### Finding a crystal with a given ionisation energy among films that contain tin

Here it is shown how one of 15 films that contain tin can be found with an ionisation energy within 0.1 eV of 6.6 eV. Each calculation is made with LAK in VASP and covers a single candidate. A different method, r2SCAN, had been used to relax the crystal structures before these calculations were made.

Before the search is started, the known values of band gap for the candidates are listed, taken from earlier calculations.

<table>
<tr><th>candidate</th><th>crystal structure</th><th>film</th><th>band gap (eV)</th></tr>
<tr><td>SnSe(001)</td><td>rock salt</td><td>6.0 Å</td><td>1.4</td></tr>
<tr><td>Ge2SnTe2Se(11-20)</td><td>P3m1</td><td>8.4 Å</td><td>0.9</td></tr>
<tr><td>GeSnTeSe(11-20)</td><td>R3m</td><td>8.4 Å</td><td>1.0</td></tr>
<tr><td>SnSeS(110)</td><td>Imma</td><td>8.0 Å</td><td>1.2</td></tr>
<tr><td>Sn4PbTe4Se(100)</td><td>I4/mmm</td><td>8.8 Å</td><td>0.6</td></tr>
<tr><td>SnPbTeSe(100)</td><td>P4/nmm</td><td>8.8 Å</td><td>0.8</td></tr>
<tr><td>SnPbTe2(110)</td><td>P4/mmm</td><td>6.4 Å</td><td>0.9</td></tr>
<tr><td>Si2Ge3Sn(010)</td><td>Imm2</td><td>6.1 Å, H-capped</td><td>1.4</td></tr>
<tr><td>Ge2SnO6(001)</td><td>C2/c</td><td>10.6 Å</td><td>1.9</td></tr>
<tr><td>Sn2TeSe(11-20)</td><td>R-3m</td><td>4.3 Å</td><td>1.2</td></tr>
<tr><td>Si3Sn(11-20)</td><td>P3m1</td><td>10.0 Å, H-capped</td><td>1.6</td></tr>
<tr><td>HfSnS4(110)</td><td>Imma</td><td>10.3 Å</td><td>1.6</td></tr>
<tr><td>HfSnO4(100)</td><td>Cmmm</td><td>10.2 Å</td><td>1.7</td></tr>
<tr><td>SnO2(001)</td><td>Fd-3m</td><td>4.5 Å</td><td>1.8</td></tr>
<tr><td>PtSnSe(001)</td><td>P2_13</td><td>9.5 Å</td><td>0.7</td></tr>
</table>

From earlier results it is known that, for films that contain tin, the ionisation energy is mostly higher when the band gap is larger. This rule, which is limited to films that contain tin, is followed here. A value of 4.1 eV is obtained for SnPbTe2(110), the first candidate. A larger band gap should bring the value up, so SnO2(001) is chosen, with 1.8 eV. Its result is 6.6 eV. The crystal that was sought has thus been found.